Adjustment of biaxial strain in the (10-10) plane to reach the required volume per atom of SiC (P3m1)

The task was to find the biaxial strain in the (10-10) plane at which the volume per atom of SiC (P3m1) reached 10.368 Å³, within 0.030 Å³. This was determined with PBE calculations in GPAW 26.7.0. The calculations could be set up at -1, 0, +1 and +2 % and at no other settings.

Run one was done at 0 % and gave 10.547 Å³.

It was known that stretching a crystal usually gives it more volume. As the current value was too high, the search moved to -1 %, which gave 10.372 Å³.

This satisfied the target value, 10.368 Å³, within the tolerance. The search was stopped after two runs.